### Setting the volume per atom of InAlN2 (P3m1) by adjusting the share of In replaced by Sc

At what share of In replaced by Sc does InAlN2 (P3m1) get a volume per atom of 12.898 Å³, within 0.040 Å³? Calculations with optB88-vdW in SIESTA answer that. Keep in mind that calculations could only be done for 0, 33.3, 66.7 and 100 %.

The first run, at 100 %, gives 12.616 Å³. With the first run at the end of the range already too low, the search could only move one way. Running 33.3 % gave 13.117 Å³.

A straight line through the last two runs reaches the target at about 62 %. The nearest available setting is 66.7 %, which gives 12.876 Å³. With that, the target is met within tolerance and no further runs are needed.